This part of the report searches for the biaxial strain in the (001) plane that gives CuSn3O4 (P4mm) a strain normal to the plane of −0.75 %, within 0.20 %, based on calculations with PBE+D3(BJ) in VASP 6.6.1. Only the settings -1.6, -0.8, +0.8 and +1.6 % were available for the runs.

At −1.6 %, the first calculation gives 1.62 %. Physics gives a clear hint here: a crystal that is stretched in a plane usually gets thinner across it. With the value too high, the next setting to try was −0.8 %, and it produced 0.80 %. A straight line through the last two runs reaches the target at about +0.71 %, so the next run was made at the nearest available setting, +0.8 %, which gives −0.83 %. This is close enough to the target of −0.75 %, so the search ended after three runs.